Dependence of the density of Co3Pd2PtO6 (C2/m) on biaxial strain in the (010) plane

This section locates, by PBEsol calculations in the unnamed plane-wave code, the biaxial strain in the (010) plane for which the density of Co3Pd2PtO6 (C2/m) equals 9.187 g/cm³ within 0.010 g/cm³. Calculations are available only at -0.75, 0, +0.75 and +1.5 %.

The calculation at 0 %, the starting point, gives 9.341 g/cm³. It is known that stretching a crystal usually lowers its density. As the result was too high, the search moved to +1.5 % and obtained 9.184 g/cm³. The target of 9.187 g/cm³ is thus met within the tolerance, and the search stops here.